I looked for a crystal among 16 crystals of space group P-4m2 with a band gap of 2.418 eV, within 0.070 eV, calculating the band gap for one candidate at a time with revPBE in GPAW.

From earlier calculations, I have the following values of mean nearest-neighbour distance for the candidates.

| candidate | mean nearest-neighbour distance (Å) |
|---|---|
| SiGe2Sn | 2.53 |
| Al2AsP | 2.43 |
| CdZnS2 | 2.44 |
| AlInBi2 | 2.86 |
| InBAs2 | 2.31 |
| AlBAs2 | 2.25 |
| ZrSnO4 | 2.05 |
| InAlSb2 | 2.76 |
| InCuTe2 | 2.70 |
| GaInAs2 | 2.58 |
| GaBAs2 | 2.25 |
| GaAlN2 | 1.94 |
| HfSnO4 | 2.06 |
| HfGeO4 | 1.97 |
| ZnCdSe2 | 2.57 |
| In2AsP | 2.63 |

I picked the next candidate using a trend seen in earlier results for crystals of space group P-4m2, where those with a larger mean nearest-neighbour distance mostly have a smaller band gap.

The band gap of HfSnO4, the first candidate, is 1.759 eV. Since the result falls short of the target, the next candidate has a smaller mean nearest-neighbour distance. I took GaAlN2 (1.94 Å) and obtained 2.465 eV. That is within the tolerance of the target, and I stopped the search at this crystal.